Step by step: reaching a chosen band gap in Ge4TeSeS2 (Pm) by changing the biaxial strain in the (001) plane

Using rev-vdW-DF2 in VASP 6.6.1, we calculate the band gap of Ge4TeSeS2 (Pm) at several settings of the biaxial strain in the (001) plane, looking for the one that gives 0.64 eV within 0.03 eV. Runs are available at -2, -1, 0, +1 and +2 % and at no other settings.

To begin, we try 0 %. The result is 0.57 eV.

We are below the target, so we need a second point to see the trend. At -2 % we get 0.16 eV.

The last step went the wrong way, so we go to the other side, to +2 %. This gives 0.79 eV.

Drawing a straight line through the last two results, we expect the target near +1.0 %. We run at +1 %, the closest setting we can use, and get 0.70 eV.

No setting reaches the target within the tolerance. The target of 0.64 eV lies between the results for the neighbouring settings 0 % and +1 %, but neither result is close enough. The closest is +1 %, with 0.70 eV. A straight line between the two results reaches the target at about +0.5 %.